# Finding the biaxial strain in the (0001) plane that gives Li2NbBiO6 (R-3) a chosen minimum direct gap

This section looks for the biaxial strain in the (0001) plane at which Li2NbBiO6 (R-3) has a minimum direct gap of 1.56 eV. A deviation of 0.01 eV is allowed. The calculations use PBE in Quantum ESPRESSO. We were limited to runs at -1, -0.5, 0, +0.5 and +1 %.

The search begins at +1 %. Here the result is 1.48 eV.
The first result, taken at the outermost setting, was under the target. The search can only move one way from there, so +0.5 % followed, giving 1.51 eV.
The last two runs define a straight line. This line reaches the target at roughly −0.33 %. The run at the nearest setting, −0.5 %, gives 1.56 eV.
This result is within the tolerance of the target. The search ends here.

The next table summarizes the runs. Each row is one run, in the order it was made.

| strain (%) | minimum direct gap (eV) |
|---|---|
| 1 | 1.48 |
| 0.5 | 1.51 |
| −0.5 | 1.56 |